Task: find the pressure at which BaSrTi2O6 (Pm) has a minimum direct gap of 3.963 eV, give or take 0.020 eV. Each run uses G0W0@PBE in VASP. The structures were relaxed beforehand with PBE. Bear in mind that the runs are limited to 0, 2, 4 and 6 GPa.

To begin, we take 2 GPa. This yields 4.101 eV. That is too high. One run cannot show which way to go, so we try a second setting, at 4 GPa. It gives 3.952 eV. The target is met, so the search finishes.